Identifying a crystal with the required minimum optical phonon frequency from among crystals that contain arsenic

Which of 9 crystals that contain arsenic has a minimum optical phonon frequency of 45.38 cm⁻¹, within 1.00 cm⁻¹? Candidates are calculated one by one, using PBE+D3(BJ) in CP2K. For each candidate, the bulk modulus from previous calculations is tabulated below.

```
candidate          bulk modulus (GPa)
AlInSbAs (P3m1)                  53.5
Al5As3P2 (R3m)                   78.0
Al2SbAs (P3m1)                   60.5
Al2BiAs (P3m1)                   53.7
Al3As2P (P3m1)                   77.1
GaIn2Sb2As (Imm2)                46.8
Al2GaSb2As (P3m1)                56.3
InBSbAs (R3m)                    69.4
AlInAs2 (P-4m2)                  63.0
```

The selection draws on earlier results for crystals that contain arsenic, in which a higher bulk modulus has mostly been accompanied by a higher minimum optical phonon frequency. The first calculation, for Al2BiAs, yields 40.07 cm⁻¹. Next comes Al2SbAs, chosen for its higher bulk modulus of 60.5 GPa because the last result was too low, and it yields 53.92 cm⁻¹. The last two results, joined by a straight line, point to a bulk modulus of about 56.3 GPa. Al2GaSb2As, with 56.3 GPa, is the closest remaining candidate and gives 45.42 cm⁻¹. The result lies within tolerance of the target of 45.38 cm⁻¹, so the search closes with this crystal.